Finding the biaxial strain in the (111) plane that gives Y3ScCu4 (Im-3m) a chosen volume per atom

Below, the biaxial strain in the (111) plane is varied for Y3ScCu4 (Im-3m) until its volume per atom lies within 0.02 Å³ of 20.16 Å³. The calculations were done in SevenNet 0.13.0 with SevenNet-0. Calculations are available only at the following settings: -1, -0.5, 0, +0.5 and +1 %.

Starting at 0 %, we obtain 20.07 Å³.

The value so far is too low. Since stretching a crystal usually gives it more volume, the next run moves to +0.5 %, which gives 20.17 Å³. Since this is within the tolerance, the search is complete.